# Locating a prescribed formation energy within a set of crystals that contain gallium

The question is which of 10 crystals that contain gallium has a formation energy of -0.47 eV/atom, to within 0.03 eV/atom. Candidates are calculated one after the other with PET-MAD-S 1.6+D3(BJ) in UPET 0.3.1. Earlier calculations give the volume per atom of each candidate. The values are listed below.

| candidate | structure | volume per atom (Å³) |
|---|---|---|
| AlGa4As5 | I-4 | 22.5 |
| GaAgTeS | R3m | 25.9 |
| Ga3SbAsP | P3m1 | 23.5 |
| Ga5InN6 | R3 | 11.9 |
| Al2Ga2InN5 | Cm | 11.6 |
| Al4GaSb5 | Imm2 | 29.0 |
| Y2AlGa2InN6 | P1 | 13.6 |
| YGa2N3 | P-3m1 | 10.9 |
| GaIn3TeSe3 | Pm | 29.4 |
| YAl2GaN4 | Pmm2 | 10.3 |

Among crystals that contain gallium, the volume per atom and the formation energy mostly rise together, according to earlier results. The search uses this relation. For the first candidate, YAl2GaN4, the formation energy is -1.15 eV/atom. The value falls short of the target, so the search moves to a larger volume per atom. The next candidate, GaAgTeS, has 25.9 Å³. It yields -0.42 eV/atom. The last two results define a straight line that meets the target at a volume per atom near 24.8 Å³. The candidate Ga3SbAsP, with 23.5 Å³, comes closest. The calculation gives -0.34 eV/atom. With Ga3SbAsP, the value moved away from the target instead of toward it. The volume per atom does not account for everything. The search is continued. Since the result is too high, a candidate with a smaller volume per atom is chosen. AlGa4As5 has a volume per atom of 22.5 Å³ and gives -0.47 eV/atom. It meets the target of -0.47 eV/atom within the tolerance. The search ends after four runs.